This page records a search for the pressure at which the density of PdTe (NiAs type) comes to 9.298 g/cm³, with a tolerance of 0.010 g/cm³. All runs use PBEsol in Quantum ESPRESSO 7.5. The runs are restricted to 0, 1, 2 and 3 GPa. No other settings can be used.

The search begins with a run at 0 GPa, giving 9.149 g/cm³. The value so far is too low. Since pressure raises the density, the next run moves to 1 GPa, which gives 9.226 g/cm³. The linear estimate based on the last two results is about 1.9 GPa, so the next run is at 2 GPa, the nearest available setting. It gives 9.301 g/cm³. This is within tolerance. The answer is 2 GPa, where the value is 9.301 g/cm³, found after three runs.